Target: a minimum optical phonon frequency of 26 cm⁻¹ for ZnCdSe2 (P3m1), within 1 cm⁻¹, reached by adjusting the pressure. Method: PBEsol, in the unnamed plane-wave code. Calculations are available only at the following settings: 0, 2, 4 and 6 GPa.

Starting at 0 GPa, the result is 40 cm⁻¹. The value obtained at the extreme setting used first is too high. This leaves only the settings on one side to be examined, beginning with 4 GPa, for which the calculation gives 32 cm⁻¹. From the last two results a linear estimate of 7.0 GPa follows. The nearest available setting to this is 6 GPa, which gives 26 cm⁻¹. With this the target of 26 cm⁻¹ is met within the tolerance, and the search is complete.